## Finding a crystal with a chosen formation energy among crystals that contain aluminium

Which of 15 crystals that contain aluminium has a formation energy of -0.15 eV/atom, within 0.03 eV/atom? We calculate the formation energy one candidate at a time with PBEsol in the unnamed plane-wave code.

The mean nearest-neighbour distance of each candidate is known from earlier calculations and is listed in the following table.

| candidate | structure | mean nearest-neighbour distance (Å) |
|---|---|---|
| AlCuRh2 | P4/mmm | 2.552 |
| Al2RhOs | Heusler | 2.582 |
| TiAl2W3C2 | P3m1 | 2.265 |
| Al4PS3N | P-6m2 | 2.317 |
| ZnAl4As4Se | R3m | 2.433 |
| AlInSn4As2 | P-6m2 | 2.869 |
| HfAlCN | P3m1 | 2.137 |
| LuAl2GaO6 | C2/m | 1.847 |
| NbAlN2 | P3m1 | 1.941 |
| Al5RhWMo | P4/mmm | 2.698 |
| TaAl10W | P312 | 2.754 |
| Ti4Al5Ag | P4/mmm | 2.803 |
| BeAl2SiAs4 | I-42m | 2.331 |
| AlCu5Au2 | I4/mmm | 2.541 |
| AlAg2BS4 | I-4 | 2.118 |

For crystals that contain aluminium, earlier results indicate that the formation energy is mostly higher where the mean nearest-neighbour distance is larger, and the search made use of this. We begin with AlCuRh2, which gives -0.52 eV/atom. This is too low, so a crystal with a larger mean nearest-neighbour distance comes next: TaAl10W, whose mean nearest-neighbour distance is 2.754 Å. It gives -0.17 eV/atom. This is the crystal that was sought, and the search ends here.